At which biaxial strain in the (0001) plane does the minimum direct gap of WMoSe4 (P-6m2) come to 1.198 eV, within 0.020 eV? This was determined from PBE+D3(BJ) calculations performed in VASP. Runs are available at -1.2, 0, +1.2 and +2.4 % and at no other settings.

The first run was performed at 0 % and gave 1.330 eV. With the value too high and only one run available, the direction was uncertain, so a second calculation was carried out at +2.4 %. It gave 1.104 eV.

From a linear estimate through the last two runs, the target should be reached at roughly +1.4 %. At +1.2 %, the closest accessible setting, the value was 1.212 eV. The result is within the tolerance, and no further runs were needed. In total the search took three runs.

The runs set out above are listed again below, in the order in which they were completed.

\begin{tabular}{lr}
\hline
strain (\%) & minimum direct gap (eV) \\
\hline
0 & 1.330 \\
2.4 & 1.104 \\
1.2 & 1.212 \\
\hline
\end{tabular}